**The elastic constant C12 of crystals that contain silicon: looking for a target value**

Which of 16 crystals that contain silicon has an elastic constant C12 of 110.7 GPa, within 1.0 GPa? To find out, the elastic constant C12 was calculated for one candidate after another with Tersoff in LAMMPS 22 Jul 2025. The volume per atom of each candidate is already known from earlier calculations and is listed in the table below.

```
candidate    structure  volume per atom (Å³)
SiGe9            I-4m2                22.346
Si7Ge3             R3m                20.769
Si11Ge3            R3m                20.556
Si5Ge9             R3m                21.651
SiGe       zinc blende                21.273
SiGe            P6_3mc                21.270
Si9Ge5             R3m                20.908
Si3Ge7             R3m                21.805
Si9C               R3m                18.011
Si7Ge5            P3m1                21.065
Si9Ge              R3m                20.275
SiC              I-4m2                10.684
SiGe          wurtzite                21.272
Si9Ge              I-4                20.274
SiGe                R3                21.268
SiGe9              R3m                22.347
```

For crystals that contain silicon, earlier results suggest that a larger volume per atom usually goes with a lower elastic constant C12. This trend helped to decide which candidate to try next.

I began with SiGe (R3), which gives 52.8 GPa.

The result falls short of the target, so Si9C was chosen for its smaller volume per atom (18.011 Å³). It gives 110.7 GPa.

This is within the tolerance, so this crystal is the one that was being looked for.